**Effect of biaxial strain in the (11-20) plane on the mean nearest-neighbour distance of Sn (P6_3/mmc)**

Target: a mean nearest-neighbour distance of 2.8285 Å for Sn (P6_3/mmc), within 0.0010 Å. Setting varied: biaxial strain in the (11-20) plane. Method: PBEsol in GPAW 26.7.0. Keep in mind that the calculations are available at -0.8, 0, +0.8 and +1.6 % and at no other settings.

The first run, at -0.8 %, gives 2.8053 Å. At this point the result is too low. It is known that stretching a crystal usually moves its atoms apart. Following that, the next run uses 0 %, and the value there is 2.8183 Å. The last two runs suggest, by a straight line, a setting of about +0.63 %. At +0.8 %, the closest available, the result is 2.8279 Å. That result is close enough to the target, and the search ends.

The table below lists all runs described above, in the order in which they were made.

```
strain (%)	mean nearest-neighbour distance (Å)
-0.8	2.8053
0	2.8183
0.8	2.8279
```